## Matching a target mean nearest-neighbour distance in Sc4InN5 (C2/m) by varying the strain along [100] under uniaxial stress

This search looks for the strain along [100] under uniaxial stress that brings the mean nearest-neighbour distance of Sc4InN5 (C2/m) to 2.2313 Å, with a tolerance of 0.0006 Å, using PBE calculations run in CP2K. The calculations are restricted to the following settings: -2, -1, 0, +1 and +2 %.

A first calculation at 0 % gives a value of 2.2287 Å. Because stretching a crystal usually moves its atoms apart, a result that is too low tells us which side of the range to try next. We therefore choose +2 % and obtain 2.2329 Å.

From a straight line through the latest two values, the target falls at roughly +1.2 %. Running the nearest setting, +1 %, gives 2.2309 Å. This lies within the tolerance, which completes the search.